We searched 10 crystals of four elements for one with a band gap of 0.756 eV (within 0.100 eV). Candidates were calculated one after another with HSE06@PBE in GPAW. Structure relaxation had been done in advance, with r2SCAN. For each candidate, the mean atomic mass was known beforehand:

```json
[
  {"candidate": "ZnCdSnO4", "structure": "Pmma", "mean atomic mass (u)": 51},
  {"candidate": "LaNbPb2O6", "structure": "Pmm2", "mean atomic mass (u)": 74},
  {"candidate": "NaLaZr2O6", "structure": "P4/mmm", "mean atomic mass (u)": 44},
  {"candidate": "MgSnB2O6", "structure": "R-3", "mean atomic mass (u)": 26},
  {"candidate": "NaLiBi2Te4", "structure": "I-4m2", "mean atomic mass (u)": 120},
  {"candidate": "Sr2ZrPbO6", "structure": "Fm-3m", "mean atomic mass (u)": 57},
  {"candidate": "Zr2Pb4Sb2O13", "structure": "Imm2", "mean atomic mass (u)": 70},
  {"candidate": "HfZn2SnO6", "structure": "R3", "mean atomic mass (u)": 52},
  {"candidate": "BaLi2GeS4", "structure": "I-42m", "mean atomic mass (u)": 44},
  {"candidate": "Ba2TaBiO6", "structure": "C2/m", "mean atomic mass (u)": 76}
]
```

Earlier results had shown that, for crystals of four elements, the mean atomic mass and band gap mostly move in opposite directions, a higher mean atomic mass going with a smaller band gap. This informed the choice.

1. A first calculation for HfZn2SnO6 gave 4.560 eV.
2. This was too high, so a crystal with a higher mean atomic mass came next: NaLiBi2Te4, whose mean atomic mass is 120 u. It gave 0.780 eV.

So this was the crystal in question, found after two runs.